# Searching among crystals of space group P2/m for a particular volume per atom

I had 17 crystals of space group P2/m and wanted one with a volume per atom of 21.0 Å³, give or take 0.5 Å³. Using SevenNet-0 in SevenNet 0.13.0, I calculated the volume per atom for one candidate after another.

Here is the mean atomic mass of each candidate, known in advance:

```
candidate	mean atomic mass (u)
NbW3	161.11
HfTiTa2N4	80.54
Mg3CuO4	25.06
Mg2ZnCd3S6	53.63
Li2VInO4	30.45
Mg2ZnCd3O6	45.60
AlGaCu2O4	35.97
TiMo7	89.94
Hf2GeSnO8	56.36
Ca3Cu2HgO6	45.33
ZrHf2GeO8	54.07
In6Co2CuAu3	121.77
Mg2ZnCd3Se6	77.09
FeCo3	58.16
Mg3HgO4	42.19
Sn6SeS5	79.29
Hf2SiGeO8	48.81
```

For crystals of space group P2/m, earlier results show a clear tendency: a higher mean atomic mass mostly comes with a larger volume per atom. I let this guide the choice.

The first candidate is Mg2ZnCd3S6, and its volume per atom comes out as 19.8 Å³.

The result is below the target, so I picked FeCo3, whose mean atomic mass is higher at 58.16 u. It gives 10.6 Å³.

With FeCo3, the value went the wrong way despite the rule of thumb. Clearly the mean atomic mass is not the whole story, and the search continues. Since the value is too low, I chose In6Co2CuAu3, with a mean atomic mass of 121.77 u, which is higher. The result is 20.7 Å³.

This is the crystal I was looking for, and the search ends after three runs.